Calculations with PET-OMAD-S, run in UPET, can tell us at which pressure the lattice parameter a of AlCu2Ir (R3m) comes to 4.103 Å, within a tolerance of 0.002 Å. The calculations can only be carried out at a fixed set of settings, namely 0, 2.5, 5 and 7.5 GPa.

At 0 GPa, the starting point, the result is 4.120 Å. The value so far is too high. Since pressure usually shortens the lattice parameters, the next setting to try is 2.5 GPa, on the side this points to. It gives 4.102 Å. The target of 4.103 Å has now been reached closely enough, and the search finishes after two runs.